Search for the biaxial strain in the (001) plane that brings the density of WMoSi3Ge (P4mm) to 8.27 g/cm³, within 0.02 g/cm³, using PBE calculations in VASP 6.6.1. Possible settings for the runs: 0, +1.2, +2.4 and +3.6 % only.

At 0 % the result is 8.59 g/cm³. The result is too high, and stretching a crystal usually lowers its density. Moved to +1.2 % accordingly, which gives 8.42 g/cm³. Drawing a straight line through the last two points puts the target near +2.3 %. The closest setting on offer is +2.4 %. Result: 8.26 g/cm³. Inside the tolerance, so search finished. Total: three runs.